**Selection of a crystal with a target density of states near the Fermi level from crystals of space group P-3m1 that contain ruthenium**

Among 11 crystals of space group P-3m1 that contain ruthenium, the one with a density of states near the Fermi level of 0.830 states/eV per atom, within 0.020 states/eV per atom, is sought. The density of states near the Fermi level is calculated with r2SCAN in the unnamed plane-wave code for one candidate at a time. Values of mean nearest-neighbour distance from earlier calculations are given for each candidate in the following table.

\begin{tabular}{lr}
\hline
candidate & mean nearest-neighbour distance (Å) \\
\hline
NbAl2Ru3 & 2.6029 \\
Zr2RuN3 & 2.2151 \\
Al2CuRu3 & 2.5501 \\
Al3NiRu2 & 2.5207 \\
IrRu & 2.6365 \\
Ti2RuC2N & 2.1291 \\
RuMo & 2.6653 \\
AlCu2Ru & 2.5833 \\
Co2RuSi6 & 2.2860 \\
Al3Ru2 & 2.4954 \\
Ru2W & 2.5987 \\
\hline
\end{tabular}

Earlier results for crystals of space group P-3m1 that contain ruthenium show that those with a larger mean nearest-neighbour distance mostly have a higher density of states near the Fermi level. This is used to guide the choice of candidates. A first calculation is made for Zr2RuN3, yielding 0.351 states/eV per atom. A larger mean nearest-neighbour distance is sought in the next candidate because the last result lies below the target. This leads to Al3NiRu2, with 2.5207 Å, which gives 0.218 states/eV per atom. Contrary to expectation, Al3NiRu2 gives a value further from the target. This indicates that the mean nearest-neighbour distance is not all that counts, and further candidates are considered. A larger mean nearest-neighbour distance is sought in the next candidate because the last result lies below the target. This leads to RuMo, with 2.6653 Å, which gives 0.840 states/eV per atom. The target is thereby met within the tolerance, and this crystal is taken as the one looked for.